**Screening crystals that contain zinc for a target minimum direct gap**

The question here is which of 11 crystals that contain zinc has a minimum direct gap of 1.04 eV, within 0.07 eV, where the minimum direct gap is calculated with HSE06@PBE in GPAW one candidate at a time. These calculations start from structures that had already been relaxed with PBE. The following table lists the mean atomic mass of all candidates, which is already available.

| candidate | structure | mean atomic mass (u) |
|---|---|---|
| Mg6ZnSnSe8 | C2/m | 60.11 |
| Zn2BrN | Pnma | 56.17 |
| ZnCd2Se2S | Cm | 80.03 |
| Mg2Zn3Te4S | Cm | 78.72 |
| Zn2Cd3HgSe6 | P3m1 | 95.20 |
| Zn3HgTe4 | P3m1 | 113.39 |
| MgZn3Te4 | P3m1 | 91.36 |
| ZnSnO2 | Pm | 54.02 |
| Zn4Te2SeS | P3m1 | 78.47 |
| ZnCd2Te3 | Cm | 112.17 |
| ZnBeCdS3 | P3m1 | 47.16 |

Among crystals that contain zinc, a higher mean atomic mass has mostly gone together with a smaller minimum direct gap in earlier results. We use this to choose the next candidate.

For Zn2BrN, the first candidate, the calculation yields 3.07 eV. The target lies below this value. The next crystal should have a higher mean atomic mass, and Zn3HgTe4, at 113.39 u, is chosen. Its result is 1.00 eV. This is the crystal we were looking for, so the search ends here, after two runs.